A search through crystals of four elements for a given reflectance at 589 nm

The task is to find a crystal among 17 crystals of four elements whose reflectance at 589 nm is 51 %. A deviation of 2 % is allowed. We calculate one candidate after another with PBEsol in VASP. We start from known values. The table shows the band gap of each candidate, taken from earlier calculations.

```
candidate    structure  band gap (eV)
La2ScAlO6          R-3            4.4
Ca2Cu2AsP        P-6m2            0.0
CdCu2SnSe4       I-42m            0.0
ZnBePb2As4       I-42m            0.0
Cu2PdPtO4         P2/m            0.0
ZnCdC2N4          R-3m            2.1
SrCaTi2O6       P4/mmm            1.8
Cu2HgGeTe4       I-42m            0.0
CuBSeS      I2_12_12_1            1.5
Li4AlGaRh2       P-4m2            0.0
TaFePb2O6       P4/mmm            0.0
Sc2In2P3F3          C2            0.4
ZnCdC2N4         P-3m1            2.1
CuSeCN          P6_3mc            1.8
BaHfSb2O8        P-3m1            2.4
Cu2HgSnTe4         I-4            0.0
GaInCuO4           R3m            0.0
```

Earlier data on crystals of four elements help here. In these, the reflectance at 589 nm is mostly lower where the band gap is larger. This tells us which candidate to try. SrCaTi2O6 is calculated first. Its reflectance at 589 nm is 23 %. The last result is too low. We therefore try Ca2Cu2AsP, whose band gap of 0.0 eV is smaller. This gives 51 %. The result is close enough to the target. This crystal is the answer.